### Finding the right biaxial strain in the (10-10) plane for the volume per atom of AlGa3SbP3 (P3m1)

In this part we want to find the biaxial strain in the (10-10) plane at which the volume per atom of AlGa3SbP3 (P3m1) reaches 20.69 Å³, within 0.08 Å³. To answer this we ran calculations with PET-OMAD-S+D3(BJ) in UPET. The runs were limited to -3, -1.5, 0, +1.5 and +3 %, so no other settings were available to us.

We started at -1.5 % and got 21.06 Å³.

Since stretching a crystal usually gives it more volume and our value was too high, it made sense to try -3 % next. That run gave 20.72 Å³. We stopped here, since this result is within the tolerance. In total the search took two runs.